This search targets a band gap of 2.7 eV, within 0.1 eV, among 9 crystals of space group I-42m. Each candidate is calculated separately with r2SCAN in the unnamed plane-wave code.

The table lists the formation energy for every candidate, taken from previous calculations.

| candidate | formation energy (eV/atom) |
|---|---|
| LiGa2CuTe4 | -0.52 |
| BaNa2SiSe4 | -1.38 |
| BaNa2SiS4 | -1.55 |
| LiMg2GaS4 | -1.43 |
| ZnGa2SnN4 | -0.35 |
| Al4GeSb2Te | -0.27 |
| Zn2InCuS4 | -0.82 |
| AlAgHg2S4 | -0.57 |
| Hf3TiO8 | -3.65 |

Guided by earlier results for crystals of space group I-42m, in which the band gap is mostly smaller where the formation energy is higher, the search proceeds accordingly.

First, AlAgHg2S4 is calculated, yielding 0.9 eV. Since the value lies below the target, we choose BaNa2SiS4, a crystal with a lower formation energy (-1.55 eV/atom). It returns 3.3 eV. Linear estimation gives a formation energy of about -1.31 eV/atom for the target. Among the candidates left, BaNa2SiSe4 lies nearest at -1.38 eV/atom, and its result is 2.7 eV. The search concludes with this crystal, which matches the target.